Which pressure gives Li2InSn (Heusler) a mean nearest-neighbour distance of 2.79 Å? The tolerance is 0.01 Å. Runs with PET-OMAD-S in UPET settle this. The permitted settings are 0, 2, 4, 6 and 8 GPa. Runs at other settings are not possible.

The first run, at 0 GPa, gives 2.91 Å.

The result up to now is too high. The relevant fact is that pressure usually brings the atoms closer together. This points toward 2 GPa. At 2 GPa the value is 2.86 Å.

Drawing a straight line through the last two results gives about 4.8 GPa. The closest setting available is 4 GPa. It yields 2.83 Å.

By a linear estimate, the target lies near 6.7 GPa. The next run uses 6 GPa, which is nearest. It gives 2.79 Å.

The tolerance is met. The search is complete after four runs.